We want the pressure at which Cd4SiSnO8 (P2/m) has a change in volume per atom of -2.1 %, to within 0.2 %. The runs use r2SCAN in VASP 6.6.1. The available settings are 1.5, 3, 4.5 and 6 GPa. There are no runs at any other setting.

At 4.5 GPa, the result is -2.6 %. 3 GPa next, since the result is too low and a single run shows no direction. It gives -1.8 %. No available setting hits -2.1 % within the tolerance. The two neighbours 3 GPa and 4.5 GPa bracket it, and of these 3 GPa is closer, at -1.8 %. Linear interpolation between them puts the target at about 3.6 GPa.